# Reaching a target mean nearest-neighbour distance in GeSeS (P3m1) by adjusting the share of Ge replaced by Sn

The question here is at which share of Ge replaced by Sn the mean nearest-neighbour distance of GeSeS (P3m1) reaches 2.53 Å, within 0.01 Å. We answer it with PBE+D3(BJ) calculations in the unnamed plane-wave code. The available settings are limited to 0, 33.3, 66.7 and 100 %.

At 33.3 %, the first calculation yields 2.51 Å.

Too low so far. To see which way the value moves, we make a second run at 0 %, which gives 2.48 Å.

Drawing a straight line through the last two results, we expect the target near 56 %. We take the closest available setting, 66.7 %, and get 2.53 Å.

The result falls within the tolerance, so the search is finished after three runs.